This section determines the pressure for which In3Ag5O4 (C2/m) has a lattice parameter a of 10.1611 Å, with a tolerance of 0.0400 Å. The calculations were done with the unnamed plane-wave code at the PBEsol level. Calculations are available only at the following settings: 0, 3, 6 and 12 GPa.

A first calculation at 0 GPa yields 10.4871 Å.

The current result is too high. Since pressure usually shortens the lattice parameters, the next run uses 3 GPa, on the side this indicates. It gives 10.1721 Å.

This meets the target of 10.1611 Å within the tolerance, and the search stops here.